Among 13 crystals of space group Imm2 that contain phosphorus, which one has an estimated Vickers hardness close to 6.3 GPa? We accept anything within 0.2 GPa. Each run is a MACE-MPA-0 calculation in MACE.

Here is the bulk modulus of each candidate. We know these from earlier calculations.

```
candidate  bulk modulus (GPa)
Ga2B3P5                102.23
Ga2In3P5                72.93
B3SbP2                 139.57
Ga3SbP2                 67.74
In5As4P                 56.08
AlIn4AsP4               69.83
Ga7AsP6                 79.49
Al3SbP2                 79.87
Al3AsP2                 93.55
AlGa4As4P               72.57
AlB4AsP4               113.73
Al2In3P5                83.06
In3SbP2                 55.69
```

Earlier results for crystals of space group Imm2 that contain phosphorus show a trend. Those with a higher bulk modulus mostly have a higher estimated Vickers hardness. We use this to guide the choice.

1. First up is AlB4AsP4, which gives 9.4 GPa.
2. Too high. We move to Ga2In3P5, whose bulk modulus is lower at 72.93 GPa. That gives 5.1 GPa.
3. Draw a straight line through the last two results. It puts the target at a bulk modulus of about 84.32 GPa. Of the crystals left, Al2In3P5 comes nearest, at 83.06 GPa. It gives 5.5 GPa.
4. Use the last two results for a linear estimate. It gives a bulk modulus near 103.32 GPa. The best match left is Ga2B3P5, at 102.23 GPa, which gives 8.1 GPa.
5. Fit a line through the two latest results. It suggests a bulk modulus of roughly 88.96 GPa. Among the rest, Al3AsP2 is closest with 93.55 GPa. That gives 6.4 GPa.

This is close enough to 6.3 GPa. So this crystal is the one we wanted.